The question here is at which biaxial strain in the (10-10) plane the volume per atom of Zn4CdS5 (R3m) reaches 20.04 Å³, within 0.05 Å³. We answer it with PBEsol calculations in VASP. The available settings for this search are -2.4, -1.2, 0, +1.2 and +2.4 %, so the answer has to be taken from these alone.

Starting at 0 %, we obtain 20.27 Å³.

Because stretching a crystal usually gives it more volume, a result that is too high tells us which side of the range to try next. We therefore choose -2.4 % and obtain 19.75 Å³.

Drawing a straight line through the two most recent points gives roughly -1.1 % for the target. The closest setting we can use is -1.2 %, and it yields 20.01 Å³.

Since this matches the target of 20.04 Å³ within the tolerance, no further runs are needed.